## Locating a required bulk modulus among crystals that contain thorium

This experiment searches 14 crystals that contain thorium for a bulk modulus of 60 GPa, with a tolerance of 4 GPa. The bulk modulus of each candidate is obtained separately with PBEsol in the unnamed plane-wave code. The volume per atom of each candidate is known from earlier calculations and is listed below.

| candidate | volume per atom (Å³) |
|---|---|
| ThCu2Ge2 (P4/nmm) | 17.146 |
| ThPt2Ge2 (P4/nmm) | 18.687 |
| ThNi2P2 (P4/nmm) | 14.730 |
| ThAl2Pt (Cmcm) | 19.780 |
| ThLa3Zn2 (Fmm2) | 26.541 |
| ThCo2Si2 (I4/mmm) | 15.238 |
| ThAlRh (P-62m) | 19.986 |
| ThPTe (P4/nmm) | 25.339 |
| ThAsTe (P4/nmm) | 26.416 |
| ThCu2 (P6/mmm) | 18.529 |
| ThGeSe (I4/mmm) | 23.332 |
| ThSbSe (P4/nmm) | 25.800 |
| ThFe2 (cubic Laves) | 15.830 |
| Th4As3PTe4 (I-42m) | 26.156 |

The choice is guided by earlier results for crystals that contain thorium: in most of them, a larger volume per atom is accompanied by a lower bulk modulus.

ThLa3Zn2 is calculated first, giving a bulk modulus of 51 GPa.

The result falls short of the target. The next candidate therefore has a smaller volume per atom: ThPTe (25.339 Å³), which gives 86 GPa.

On a linear estimate the target corresponds to a volume per atom of about 26.232 Å³. Among those left, Th4As3PTe4 lies closest with 26.156 Å³. Its result is 85 GPa.

Since the value lies above the target, ThAsTe is chosen for its larger volume per atom of 26.416 Å³. Its result is 85 GPa.

After four runs, the search was stopped. The selection rule, applied to the data collected, places the required volume per atom between 26.416 Å³ and 26.541 Å³. No untried candidate lies within these bounds. Nearest result: ThLa3Zn2, with 51 GPa.